# Search over share of Pt replaced by Au for a chosen mean nearest-neighbour distance of Pt (fcc)

At which share of Pt replaced by Au does the mean nearest-neighbour distance of Pt (fcc) come to 2.804 Å, within 0.002 Å? Calculations with PBEsol in VASP answer this. No values are stored for settings other than 0, 25, 50, 75 and 100 %.

The search opens with a run at 0 %, which gives 2.769 Å. A first run at the edge of the range gave a value that was too low. Because settings remain on one side only, 25 % is tried next. It gives 2.797 Å.

Since the direction was right but the step too small, 75 % comes next, with 2.855 Å. The runs at 25 % and 75 % enclose the target. At 50 %, between them, the result is 2.803 Å. This is within the tolerance, so the search ends here.